# A search through crystals that contain zirconium for a given formation energy

There are 9 crystals that contain zirconium to choose from. We look for one with a formation energy of -0.95 eV/atom, within 0.09 eV/atom. The formation energy is calculated with r2SCAN in VASP, one candidate at a time. The mean nearest-neighbour distance of each candidate was calculated earlier. The next table gives these values.

```
candidate   structure  mean nearest-neighbour distance (Å)
Zr5HfC2N4          Pm                                 2.29
ZrHfS4           Pmmn                                 2.53
Zr3HfSi4S4       I4mm                                 2.61
Zr4GeAs7           Pm                                 2.73
RbKZrF6         P-3m1                                 2.19
Zr2AlRh4Sb       R-3m                                 2.65
ZrHfTiGeO8       P222                                 1.88
ZrHf2Pb3O9       Amm2                                 2.10
ZrSiO4           Pmmm                                 1.90
```

We know something about crystals that contain zirconium from earlier results. Their mean nearest-neighbour distance and formation energy mostly rise together. So a candidate with a larger mean nearest-neighbour distance likely has a higher formation energy.

The first candidate is ZrHfS4. Its formation energy comes out as -1.56 eV/atom. The last result is too low. We therefore try Zr4GeAs7, whose mean nearest-neighbour distance of 2.73 Å is larger. This gives -0.95 eV/atom. This is the crystal we were looking for. The search stops here.